For NaHO (Cmcm), the biaxial strain in the (001) plane is to be found at which the volume per atom equals 10.681 Å³ within 0.040 Å³. Runs are made with PBEsol in GPAW. Runs are limited to the following settings: 0, +1.5, +3 and +4.5 %.

Starting at 0 %, the calculation yields 10.399 Å³.

Because stretching a crystal usually gives it more volume, a value that is too low indicates on which side the search should continue. Accordingly, +1.5 % is tried next, and 10.678 Å³ is obtained.

With this result inside the tolerance, the search is complete after two runs.